# On the choice of share of Cu replaced by Ag that gives CuSbS2 (Pnma) a desired mean nearest-neighbour distance

Calculations with HSE06 in VASP are used to determine the share of Cu replaced by Ag at which CuSbS2 (Pnma) attains a mean nearest-neighbour distance of 2.48 Å, to within 0.01 Å. Only the settings 0, 25, 50, 75 and 100 % are open to calculation, which means that the value in question has to be located within this fixed set.

The first run, at 25 %, gives 2.37 Å. The value so far lies below the target, but one run alone does not reveal the direction in which to move, so a second is made at 0 %, giving 2.35 Å. Since the last change took the result further from the target, the next setting, 50 %, lies on the opposite side. It yields 2.40 Å.

The last step went the right way but not far enough, so the next run goes further, to 75 %. It gives 2.44 Å. Taking the last two results as lying on a straight line gives an estimate of about 100 % for the target. The closest setting available is 100 %, where the calculation gives 2.49 Å. That is close enough to 2.48 Å, so no further run is needed.